Solving for the share of I replaced by Br at which Na2ReI6 (single layer) reaches a target band gap

At which share of I replaced by Br does the band gap of Na2ReI6 (single layer) come to 2.912 eV, within 0.030 eV? We answer this with HSE06 calculations in VASP 6.6.1. A separate relaxation with PBEsol gave the crystal structures. Only the following settings can be computed: 0, 33.3, 50, 83.3 and 100 %.

A run at 50 % comes first. It returns 2.545 eV. The value lies below the target. The direction is not yet known. So we try 100 %, which gives 2.894 eV. Target reached: at 100 %, the value is 2.894 eV. The search needed two runs.